Which of 16 crystals of space group Pmm2 has a formation energy of -3.08 eV/atom, within 0.10 eV/atom? The formation energy is calculated with MACE-MPA-0 in MACE 0.3.16, one candidate at a time.

For each candidate, the mean nearest-neighbour distance comes from earlier calculations. They are listed below.

```
candidate    mean nearest-neighbour distance (Å)
MnCoCuPd                                    2.53
NaLiTa2O6                                   2.01
FeNi2Rh                                     2.54
Ba2Ti2SO5                                   2.11
TaMoCN                                      2.20
FeCo2Pd3                                    2.58
Fe2CoNi2Pt3                                 2.62
HfTi2GeO8                                   1.95
CrFeNiPt                                    2.52
Ti2BrN                                      2.30
GdScO3                                      2.17
Ta3AlCN3                                    2.13
KLaTi2O6                                    2.08
ZnCd3Te2SeS                                 2.61
KScTi2O6                                    1.97
ZnCd2SnO4                                   2.10
```

Earlier results for crystals of space group Pmm2 show a pattern. Those with a larger mean nearest-neighbour distance mostly have a higher formation energy. That helps steer the search.

1. We start with ZnCd3Te2SeS. The calculation gives -0.55 eV/atom.
2. That is too high, so the next candidate should have a smaller mean nearest-neighbour distance. The choice is Ta3AlCN3, whose mean nearest-neighbour distance is 2.13 Å. It gives -0.81 eV/atom.
3. This is above the target. A candidate with a smaller mean nearest-neighbour distance should help, and KScTi2O6 has one, at 1.97 Å. Its result is -3.11 eV/atom.

The result falls within the tolerance. This is the crystal the search set out to find.